For ReMo2 (Fmmm), we look for the biaxial strain in the (001) plane at which the in-plane stress comes to -4.57 GPa within 0.90 GPa. All runs use PET-OMat-S and are done in UPET 0.3.1. Runs can be done at -2, -1, +1 and +2 %, but not at any setting in between or beyond.

Our starting point is -2 %, which gives -9.64 GPa. So far the value is too low. Since more stretching needs more tensile stress, the next setting to try is +1 %, which gives 4.00 GPa. A linear estimate from the last two runs points to about -0.9 %. We use -1 %, the nearest setting we can run, and obtain -4.49 GPa. That falls close enough to -4.57 GPa, and the search is done.